Determination of the biaxial strain in the (0001) plane at which TaCuS2 (P6_3mc) attains a prescribed density

The following question is considered: at which biaxial strain in the (0001) plane is a density of 7.67 g/cm³ obtained for TaCuS2 (P6_3mc), within 0.03 g/cm³? It is answered by calculations with PBE in Quantum ESPRESSO. The settings open to calculation are restricted to -3, -1.5, 0, +1.5 and +3 %.

The starting point is 0 %, for which 7.82 g/cm³ is found. Because the current result is too high and stretching a crystal usually lowers its density, the search proceeds to +3 %. The value found there is 7.51 g/cm³. A straight line drawn through the last two points meets the target at about +1.5 %. The next run is carried out at the nearest available setting, +1.5 %, with the result 7.66 g/cm³. This is within the tolerance, and the search ends.